Goal: find one of 11 crystals that contain cadmium with a minimum direct gap of 1.651 eV, within 0.090 eV. Candidates are calculated one by one with r2SCAN in VASP 6.6.1.

For each candidate, the formation energy is known from earlier calculations. The table shows these values.

\begin{tabular}{lr}
\hline
candidate & formation energy (eV/atom) \\
\hline
BeCd2SeS2 (P3m1) & -0.7569 \\
Mg3Zn3Cd2S8 (Cmm2) & -1.1751 \\
CdTe (zinc blende) & -0.5636 \\
Mg2Cd2Te3S (Pmm2) & -0.8891 \\
Cd2SeS (P6\_3mc) & -0.7674 \\
ZnCdHgSe3 (Cm) & -0.6018 \\
Mg3Zn2CdSe3S3 (P31m) & -1.2212 \\
AlCdAgTe3 (Cm) & -0.4608 \\
ZnCd5SeS5 (P31m) & -0.8073 \\
Zn2CdHg2Te5 (Imm2) & -0.3999 \\
CsLuCdS3 (Cmcm) & -1.6448 \\
\hline
\end{tabular}

Earlier results for crystals that contain cadmium show that those with a higher formation energy mostly have a smaller minimum direct gap. This guides the choice.

1. The first candidate is Mg3Zn3Cd2S8. Its minimum direct gap comes out as 2.748 eV.
2. This is too high. So a crystal with a higher formation energy is next: BeCd2SeS2, with -0.7569 eV/atom. It gives 1.411 eV.
3. Linear estimate: a formation energy of about -0.8320 eV/atom. Nearest remaining candidate: ZnCd5SeS5 (-0.8073 eV/atom). Result: 1.570 eV.

This crystal is the match. The search took three runs.